### A search for a target mean nearest-neighbour distance of SiGeSn2O8 (Cmmm) by adjusting the biaxial strain in the (010) plane

The question here is which biaxial strain in the (010) plane brings the mean nearest-neighbour distance of SiGeSn2O8 (Cmmm) to 1.860 Å within 0.002 Å. It is answered with PBEsol calculations in VASP. The choice is limited to -1.5, -1, -0.5 and 0 %, because runs were possible only at these settings.

We start at −1.5 %, which gives 1.841 Å. Up to this point the value was too low. It is known that stretching a crystal usually moves its atoms apart, so the search moved to −0.5 % and obtained 1.857 Å.

The last step went the right way but not far enough, so the next run is at 0 %, further on. It gives 1.865 Å. The neighbouring settings −0.5 % and 0 % gave results on either side of 1.860 Å, but neither came within the tolerance. The closer of the two was −0.5 %, with 1.857 Å. A straight line between the two results reaches 1.860 Å at about −0.31 %.